Goal: the pressure where AlGaCO (R3m)'s volume per atom comes to 10.553 Å³, within 0.070 Å³. Calculations are done with PBEsol in VASP 6.6.1. The available settings are 0, 5, 10 and 20 GPa, and no others.

We begin at 0 GPa and get 11.947 Å³. At this point the value is too high. The next setting follows from a known fact: pressure lowers the volume per atom. So we take 5 GPa. This gives 11.491 Å³. From the last two runs, a straight line puts the target at about 15.3 GPa. The nearest setting is 20 GPa. There we get 10.564 Å³. This meets the target 10.553 Å³. No further runs are needed.